## Setting the biaxial strain in the (001) plane to hit a target volume per atom for LaYAl2O6 (Imm2)

The question was which biaxial strain in the (001) plane brings the volume per atom of LaYAl2O6 (Imm2) to 10.840 Å³, give or take 0.010 Å³. I answered it with MACE-MPA-0 runs in MACE 0.3.16. The calculations can only be done at 0, +0.5, +1 and +1.5 %, so those are the values to pick from.

I started at +1 %. That gave 11.001 Å³. We are too high at this point. It is known that stretching a crystal usually gives it more volume. That points to +0.5 %, which gives 10.923 Å³. A straight line through the last two runs reaches the target at about -0.03 %. The nearest available setting is 0 %. It gave 10.844 Å³. This lies within the tolerance of the target. The search took three runs.